A search over pressure for a chosen lattice parameter a of TiNb4CN4 (R3m)

For TiNb4CN4 (R3m), the question was at which pressure its lattice parameter a would equal 3.1012 Å, to within 0.0010 Å. Runs with PET-OMat-S in UPET 0.3.1 were made to answer it. Runs were possible at 0, 2.5, 5 and 7.5 GPa and at no intermediate or further settings.

The first value obtained, at 0 GPa, was 3.1205 Å. The result up to this point had been too high. As pressure usually shortens the lattice parameters, 2.5 GPa lay on the side that should correct this, and it gave 3.1110 Å. A linear estimate from the last two runs put the target at about 5.1 GPa, so the next run was made at the nearest available setting, 5 GPa. It gave 3.1016 Å. The result lay within the tolerance of the target, so the search for 3.1012 Å was complete after three runs.